Using the unnamed code with r2SCAN, several runs were made to find the biaxial strain in the (100) plane at which Hf2TiVO8 (Cm) has a mean nearest-neighbour distance of 1.8786 Å, allowing a difference of 0.0010 Å. No settings other than -2, -1, 0, +1 and +2 % can be used in the calculations.

The first run, at +1 %, gives 1.8930 Å. At this stage the value is too high. Since stretching a crystal usually moves its atoms apart, the search moved to -1 %, and the calculation there gave 1.8828 Å. The last two results suggest, using a straight line, that the target lies at about -1.8 %. The run at -2 %, the nearest available setting, gives 1.8779 Å. The result is within the tolerance, so the search is complete after three runs.